Finding the biaxial strain in the (0001) plane at which TiGeC2 (P6_3mc) reaches a target minimum optical phonon frequency

We look for the biaxial strain in the (0001) plane that brings the minimum optical phonon frequency of TiGeC2 (P6_3mc) to 82 cm⁻¹ (tolerance 1 cm⁻¹), calculating with LDA in Quantum ESPRESSO. Only a fixed set of settings can be run here: -0.8, 0, +0.8 and +1.6 %.

We start at 0 % and get 78 cm⁻¹. The value is below the target. To see which way the setting acts, we try +0.8 % and get 82 cm⁻¹. Good enough. The search is finished.